**Tuning the volume per atom of Ti3TaNb4Ru8 (P4mm) through the pressure**

At which pressure does Ti3TaNb4Ru8 (P4mm) reach a volume per atom of 15.400 Å³, within 0.050 Å³? This is answered with PET-OMat-S calculations in UPET. Only the settings 0, 4, 8 and 16 GPa are available for calculation.

Starting at 0 GPa, the result is 15.530 Å³. The last result was too high. The relevant physical fact is that pressure lowers the volume per atom. Accordingly, 4 GPa was chosen next. This run gave 15.256 Å³. The settings 0 GPa and 4 GPa are neighbours among those available. The target of 15.400 Å³ lies between their results. Neither result is within the tolerance. The closer one comes from 0 GPa, with 15.530 Å³. A straight line between the two results reaches the target at about 1.9 GPa.